**Target work function of NbWMo2Se3S5 (single layer) and the biaxial strain in its plane that yields it**

The aim is to find the biaxial strain in its plane that brings the work function of NbWMo2Se3S5 (single layer) to 5.73 eV, within 0.01 eV. We answer this with PBE in SIESTA 5.4.2. The available settings are limited to -2, -1, 0, +1 and +2 %.

At 0 %, the first calculation yields 5.69 eV.

This is too low, and a single run does not show which way to go, so we add a run at +2 %. It gives 5.73 eV.

This satisfies the tolerance, and the search concludes.